To find a crystal among 8 crystals of space group Pm with an effective hole mass of 0.361 mₑ (within 0.040 mₑ), I calculated candidates one at a time using r2SCAN in VASP. The crystal structures had been relaxed with r2SCAN+rVV10 before these calculations.

The table below lists the minimum direct gap of each candidate, as known from earlier calculations.

| candidate | minimum direct gap (eV) |
|---|---|
| Ge2Sn2Se3S | 0.98 |
| Mg2ZnGe3O6 | 1.97 |
| Ge3PbSe4 | 1.12 |
| Pb4Bi4Te5Se5 | 0.87 |
| Ge3PbTe4 | 0.76 |
| Ge3SnTeSe3 | 0.80 |
| CdSn5S6 | 0.91 |
| Ge3PbS4 | 1.48 |

To pick the next candidate, it helps that earlier results for crystals of space group Pm show the effective hole mass mostly rising with the minimum direct gap: a larger minimum direct gap tends to mean a larger effective hole mass.

For Pb4Bi4Te5Se5, the first candidate, the calculation gives 0.272 mₑ. Too low. Moving to a larger minimum direct gap, the next candidate is Ge2Sn2Se3S at 0.98 eV, giving 0.571 mₑ. From a linear estimate, the target should be near a minimum direct gap of 0.90 eV. Among the remaining crystals, CdSn5S6 (0.91 eV) is closest and gives 0.337 mₑ. With that, the search is over, since this crystal meets the target within tolerance.